**Finding the pressure that gives TaNbO4 (Cmmm) the wanted density**

At which pressure does the density of TaNbO4 (Cmmm) reach 7.958 g/cm³, within 0.010 g/cm³? To answer this I ran calculations with PBE in VASP 6.6.1. The calculations can only be carried out at 0, 3, 6 and 9 GPa, so the answer is limited to these settings.

At 3 GPa, the first calculation gave 7.785 g/cm³.
It is known that pressure raises the density. As the value was too low, the next run used 9 GPa, and the result was 7.963 g/cm³.
As this is within the tolerance, no further runs were needed. The search took two runs in total.
Between the runs, exactly 7.958 g/cm³ would lie at about 8.83 GPa, by interpolation.